This section looks for the biaxial strain in the (001) plane at which the volume per atom of Ta3NbWMo3 (Cmm2) comes to 16.95 Å³ (to within 0.01 Å³). The calculations use PBE in Quantum ESPRESSO. Runs are possible at -0.5, 0, +0.5 and +1 % and at no other settings.

Starting at 0 %, we obtain 16.87 Å³. The current value is too low. It is known that stretching a crystal usually gives it more volume, so the appropriate next step is +1 %, for which the value is 17.04 Å³.

A linear estimate from the last two runs puts the target at roughly +0.47 %. We therefore run at +0.5 %, the closest available setting, and obtain 16.95 Å³. This meets the target. The setting sought is +0.5 %, where the value is 16.95 Å³, and three runs were needed to find it.

The following table summarises each run in turn, in the order in which the calculations were done.

```
strain (%)  volume per atom (Å³)
0                          16.87
1                          17.04
0.5                        16.95
```